Adjusting the strain along [100] under uniaxial stress to set the band gap of AlGa2SbAs2 (Imm2)

The question here is at which strain along [100] under uniaxial stress the band gap of AlGa2SbAs2 (Imm2) reaches 0.357 eV, within 0.005 eV. We answer it with PBEsol calculations in GPAW. Only the settings 0, +0.75, +1.5 and +2.25 % can be computed, and the search is restricted to these values.

At +0.75 %, the first calculation gives 0.389 eV. The result lies above the target, but a single run says nothing about the direction. A second run at +1.5 % gives 0.356 eV.

With this result inside the tolerance, the search is complete. It took two runs in total. An interpolation between the runs suggests that exactly 0.357 eV lies at about +1.477 %.